We look for a crystal with a volume per atom of 16.37 Å³, give or take 0.50 Å³, among 13 crystals of four elements. Each candidate is calculated in turn with PBE+U in VASP. For every candidate we already know the mean atomic mass, as listed below.

```
candidate    structure  mean atomic mass (u)
KCrTlO3           Cmcm                    57
VCuAgO3           Pnna                    45
Rb2LiNi3F12       C2/m                    32
Mn2In3FeO9      Cmc2_1                    44
K2CrI6O18          P-1                    44
V2FeNiO8          C2/m                    29
LaBi2ClO4       P4/mmm                    82
Ba3Gd2Al5Sn      P-6m2                    89
Cs2K4Mn2O5    P4_2/mnm                    47
HfNb2NiO8           P2                    46
Y3Mn4BiO14        R-3m                    42
SrMnAgF6          C2/c                    40
Ca7MnPt2O12        R32                    42
```

Earlier results for crystals of four elements show that those with a higher mean atomic mass mostly also have a larger volume per atom. We used this to guide the choice of candidates.

For KCrTlO3, the first candidate, the calculated volume per atom is 18.77 Å³. To bring the value down, we take Cs2K4Mn2O5, which has a lower mean atomic mass (47 u). This gives 23.20 Å³. The result for Cs2K4Mn2O5 moved away from the target, against the rule of thumb, so the mean atomic mass is not all that counts. We continue the search. To bring the value down, we take Rb2LiNi3F12, which has a lower mean atomic mass (32 u). This gives 14.21 Å³. A linear estimate from the last two results gives a mean atomic mass of about 36 u. The closest remaining candidate is SrMnAgF6, at 40 u. It gives 16.46 Å³. That matches the target of 16.37 Å³, and the search stops after four runs.